Strain along [001] under uniaxial stress needed for a given transverse strain in CuAgAu2Sn2 (Immm)

Question: at which strain along [001] under uniaxial stress does the transverse strain of CuAgAu2Sn2 (Immm) reach 0.688 %, within 0.060 %? Calculations with PET-OMat-S in UPET 0.3.1 answer it. Runs are possible only at the following settings: -1.5, -0.75, +0.75 and +1.5 %.

Starting at -0.75 %, the result is 0.327 %.

The result so far is too low. As a crystal that is stretched in one direction usually shrinks across it, the search moves to -1.5 %, which yields 0.656 %.

This matches the target of 0.688 % within the tolerance, so the search ends after two runs.